**Finding the pressure that gives Mg4ZnSnO6 (P2/m) a chosen band gap**

This example asks at which pressure the band gap of Mg4ZnSnO6 (P2/m) equals 1.504 eV, to within 0.020 eV. We answer it by calculations in GPAW 26.7.0 with HSE06@PBE. Before these calculations, the structures had been relaxed with another method, PBEsol. Calculations are available only at the following settings: 0, 2, 4 and 6 GPa.

The search begins at 0 GPa, where the result is 1.545 eV. Since the first run already sat at one end of the range of settings and its value was too high, the remaining candidates all lie on one side of it. Of these, 4 GPa comes next, and it gives 1.394 eV.

If we draw a straight line through the last two results, it meets the target near 1.1 GPa. We run at 2 GPa, the closest setting available, and obtain 1.467 eV. The target of 1.504 eV lies between the results for 0 GPa and 2 GPa, which are neighbouring settings, but neither result is within the tolerance. The closer of the two is 2 GPa, at 1.467 eV. A straight line between the two results reaches the target at about 1.1 GPa.